### Search among crystals of space group P-3m1 for a given maximum atomic spin moment

Using PBE in VASP 6.6.1, candidates from 12 crystals of space group P-3m1 are calculated one after another until one has a maximum atomic spin moment of 1.719 μB, within 0.100 μB. The mean nearest-neighbour distance of each candidate, known from earlier calculations:

```
candidate,mean nearest-neighbour distance (Å)
EuAl2Si2,2.63
MnNiAs2,2.45
MnTl2CoI6,2.96
Fe3Co2Pd,2.46
MnCrBi2,2.87
MnTl2CoCl6,2.65
CoAg,2.56
ZrHfVN3,2.19
CrAuSe2,2.66
NaLiFe4O6,2.11
MnTl2CoBr6,2.78
CoIr,2.55
```

The choice is guided by earlier results for crystals of space group P-3m1: where the mean nearest-neighbour distance is larger, the maximum atomic spin moment is mostly larger as well.

1. For MnCrBi2, the first candidate, the result is 3.664 μB.
2. That is too high, so a crystal with a smaller mean nearest-neighbour distance is next: CoAg, at 2.56 Å. It gives 1.738 μB.

With this result the search is complete: this crystal meets 1.719 μB.